**Which biaxial strain in the (0001) plane gives Ti3Co3SiGe2 (P-62m) the volume per atom we want?**

For Ti3Co3SiGe2 (P-62m), which biaxial strain in the (0001) plane gives a volume per atom of 13.555 Å³, within 0.010 Å³? I find out by running PBE calculations in GPAW. Runs are available at -1, -0.5, 0, +0.5 and +1 % and at no other setting.

The first calculation is at 0 %. It gives 13.498 Å³.

The current result is too low. I use the fact that stretching a crystal usually gives it more volume to choose the side, and run +0.5 %. The result is 13.552 Å³.

That is within the tolerance, which ends the search.